Target: density of 2.045 g/cm³ for LiAlSi (half-Heusler), within 0.007 g/cm³. Setting to vary: biaxial strain in the (110) plane. Calculations with PBEsol+D3(BJ) in VASP. The available settings are -2, -1, 0, +1 and +2 %. Nothing in between can be run.

Started at −2 %. Result: 2.145 g/cm³.

Value too high at this point. Stretching a crystal usually lowers its density, so we try 0 % next. The run gives 2.078 g/cm³.

A line through the last two points hits the target near +1.0 %. Closest option is +1 %. Got 2.045 g/cm³.

That is within the tolerance. We stop here.

All runs so far, in the order they were made:

\begin{tabular}{lr}
\hline
strain (\%) & density (g/cm³) \\
\hline
-2 & 2.145 \\
0 & 2.078 \\
1 & 2.045 \\
\hline
\end{tabular}